## A target effective hole mass sought within crystals that contain arsenic

The question addressed here is which of 12 crystals that contain arsenic reaches an effective hole mass of 0.181 mₑ, with a tolerance of 0.010 mₑ. It is answered by calculating the effective hole mass with PBE+D3 in GPAW, candidate by candidate. The crystal structures had been relaxed with PBE before these calculations were performed.

For each candidate, the band gap is available from earlier work and appears in the table below.

| candidate | structure | band gap (eV) |
|---|---|---|
| AlGa3In2AsP5 | P1 | 1.14 |
| AlGa3In2As3P3 | P1 | 0.74 |
| Al2SbAs | R3m | 0.37 |
| Al7Sb2As2P3 | P1 | 1.31 |
| Ga4In4As3P5 | Cm | 0.31 |
| AlGa3In2As5P | P1 | 0.33 |
| Al2AsP | Pm | 1.33 |
| Al2AsP | P-4m2 | 1.48 |
| Al3Ga2As2P3 | Cm | 1.47 |
| Ga2AsP | P-4m2 | 0.86 |
| LiAsSe2 | Cc | 0.69 |
| Al4GaInAs4P2 | Pmm2 | 1.35 |

In earlier results for crystals that contain arsenic, those with a larger band gap have, for the most part, a larger effective hole mass. The selection of candidates takes this into account.

The search begins with Al4GaInAs4P2, for which the calculated effective hole mass is 0.217 mₑ.

Too high, so Al7Sb2As2P3 is tried next, with a smaller band gap of 1.31 eV. Its result is 0.319 mₑ.

The calculation for Al7Sb2As2P3 does not follow the rule of thumb, as the result moves away from the target. Other factors besides the band gap therefore play a part, and further candidates are examined. With the value too high, Ga2AsP is chosen next for its smaller band gap of 0.86 eV. The calculation returns 0.129 mₑ.

With the value too low, AlGa3In2AsP5 is chosen next for its larger band gap of 1.14 eV. The calculation returns 0.184 mₑ.

This lies within the tolerance around the target of 0.181 mₑ, so this crystal is the one sought. The search required four runs.